For LiO (P6_3/mmc), which biaxial strain in the (11-20) plane brings the density to 2.502 g/cm³, within 0.010 g/cm³? We calculate it with PBEsol, using Quantum ESPRESSO. Any run has to use one of -3, -1.5, 0, +1.5 and +3 %. Settings in between are not available.

Run one, at 0 %: 2.382 g/cm³.
So far the result is too low. The physics helps here: stretching a crystal usually lowers its density. Following that, we run -1.5 % and obtain 2.439 g/cm³.
A linear estimate through the last two runs points to about -3.2 %. We run the nearest setting, -3 %, and obtain 2.498 g/cm³.
That is inside the tolerance. No further runs are needed.